**Dependence of the ionisation energy of SnS2 (CdI2 type) on number of layers**

For SnS2 (CdI2 type), the number of layers that gives an ionisation energy of 6.589 eV within 0.009 eV is determined with PBE+D3(BJ), using the unnamed code. Runs are restricted to 1, 2, 3 and 5 layers.

At 3 layers, a value of 6.678 eV is obtained in the first run. The value exceeds the target. Since the direction is not known from a single run, a second run is made at 5 layers, giving 6.593 eV. This is within the tolerance, and the search ends after two runs.